Which of 9 crystals of space group P-3m1 that contain oxygen has a density of 7.7 g/cm³, within 0.1 g/cm³? We calculate the density for one candidate at a time, using PBEsol in the unnamed plane-wave code. The following table lists the mean atomic mass of the candidates, which is already known.

| candidate | mean atomic mass (u) |
|---|---|
| Mg2TiO4 | 22.9 |
| K3NaSe2O8 | 30.4 |
| Ba3ZrPb2O9 | 70.8 |
| HfGeO4 | 52.5 |
| AlGaCu2O4 | 36.0 |
| Ce2ZrO6 | 51.9 |
| SrCa3Nb2O9 | 35.8 |
| Ba3SrNb2O9 | 55.3 |
| Sr2CrGeO6 | 39.6 |

Among crystals of space group P-3m1 that contain oxygen, a higher mean atomic mass mostly goes with a higher density. This is known from earlier results. It guided my choice.

The search begins with Sr2CrGeO6. Its density is 5.3 g/cm³. This is too low. So we pick a crystal with a higher mean atomic mass: Ba3SrNb2O9, with 55.3 u. It gives 5.9 g/cm³. That value is too low. We move to a higher mean atomic mass and take Ba3ZrPb2O9, whose mean atomic mass is 70.8 u. The result is 7.7 g/cm³. This is within the tolerance. So this crystal is the one, found after three runs.